Tuning the in-plane stress of NiAg2GeO4 (Pmm2) by biaxial strain in the (001) plane

The question addressed is which biaxial strain in the (001) plane brings the in-plane stress of NiAg2GeO4 (Pmm2) to -4.41 GPa, within 0.60 GPa. Answers are obtained from PBEsol calculations carried out in VASP. Within this study, a crystal can be evaluated at -2, -1, +1 and +2 % only.

The search begins at +2 %, where the result is 4.74 GPa. So far the value is too high. It is known that more stretching needs more tensile stress. The search therefore moves to -1 %, and the result is -2.66 GPa.

The last two results, joined by a straight line, point to about -1.7 %. Calculation at the nearest available setting, -2 %, returns -5.48 GPa. The search ends without a setting that satisfies the tolerance. Between the neighbouring settings -2 % and -1 % the result passes the target of -4.41 GPa, but neither is close enough. The best available is -2 %, at -5.48 GPa. Linear interpolation places the target at about -1.6 %.